**A search among crystals that contain silver for a chosen band gap**

Among 10 crystals that contain silver, which one has a band gap of 1.49 eV to within 0.07 eV? We calculate the band gap with AM05 in Quantum ESPRESSO, taking one candidate at a time. Before these calculations, the structures were relaxed with a different method, r2SCAN.

As a guide, the following table lists the known mean atomic mass of each candidate.

| candidate | structure | mean atomic mass (u) |
|---|---|---|
| Ag3PO3 | R3c | 57.51 |
| Ag6AsPS6 | R3 | 67.53 |
| AgHgAsS3 | Cc | 79.93 |
| LiCdAgSiS4 | I-4 | 47.94 |
| NaCdAgSiS4 | I-4 | 49.95 |
| YAgGe | P-62m | 89.80 |
| Ag3AsO3 | R3c | 63.79 |
| TaAg3 | Cu3Au type | 126.14 |
| Ag3PS3 | R3c | 64.39 |
| KAgO | I4/mmm | 54.32 |

The search is guided by a trend seen in earlier results for crystals that contain silver, namely that those with a higher mean atomic mass mostly have a smaller band gap.

The search opens with LiCdAgSiS4, which gives 1.68 eV. This is too high, so the next candidate should have a higher mean atomic mass. We take KAgO, with a mean atomic mass of 54.32 u, and obtain 1.56 eV. The result agrees with the target within the tolerance, so the search ends with this crystal.